This search fixes the biaxial strain in the (110) plane for which BeO (zinc blende) reaches a minimum direct gap of 9.013 eV, give or take 0.030 eV. Calculations: HSE06, Quantum ESPRESSO. The structures come from an earlier relaxation with r2SCAN, a different method from the one used here. The setup allows runs at -1, 0, +1 and +2 % and at no other settings.

At 0 % the calculation returns 9.481 eV.

Too high so far, and the direction is unclear from a single run. We add a run at +1 %: 9.242 eV.

Drawing a straight line through the last two points puts the target near +2.0 %. At +2 %, the nearest option, we obtain 9.000 eV.

This is within the tolerance, so the search stops here.

All runs so far appear here in order:

```
strain (%),minimum direct gap (eV)
0,9.481
1,9.242
2,9.000
```